Minimum direct gap of PtSn2Se3S3 (Cm) as a function of biaxial strain in the (001) plane

The runs below seek the biaxial strain in the (001) plane at which PtSn2Se3S3 (Cm) has a minimum direct gap of 0.76 eV, within 0.03 eV. All of them were carried out with optB88-vdW in CP2K. Runs can be carried out at 0, +0.8, +1.6 and +2.4 % and at no other settings.

The first run, at 0 %, gives 1.00 eV. The search began at one end of the settings, where the result turned out too high. Only one direction was left open after that, and the following run, at +1.6 %, gave 0.71 eV. With the target enclosed by the runs at 0 % and +1.6 %, the search continues at +0.8 %, a setting between them, where the result is 0.86 eV. Between the neighbouring settings +0.8 % and +1.6 % the result passes the target of 0.76 eV, but neither of them lands within the tolerance, and no setting satisfies the search. The nearest result belongs to +1.6 %, with 0.71 eV. Interpolating linearly between the two gives an estimate of about +1.33 %.